Finding the biaxial strain in the (001) plane that gives Ni3Sn2Bi2 (C2/m) a chosen in-plane stress

The aim is to find the biaxial strain in the (001) plane for which Ni3Sn2Bi2 (C2/m) has an in-plane stress of 0.7 GPa, with a tolerance of 0.2 GPa. Each run is a calculation with PET-OMat-S in UPET 0.3.1. Calculations are available only at the following settings: -1.5, -0.75, +0.75 and +1.5 %.

The search begins with a run at +1.5 %. The result is 1.6 GPa. At this point the result is too high. It is known that more stretching needs more tensile stress. The search therefore continues with +0.75 %, and the value becomes 0.8 GPa. With this result the target of 0.7 GPa is met, and the search ends.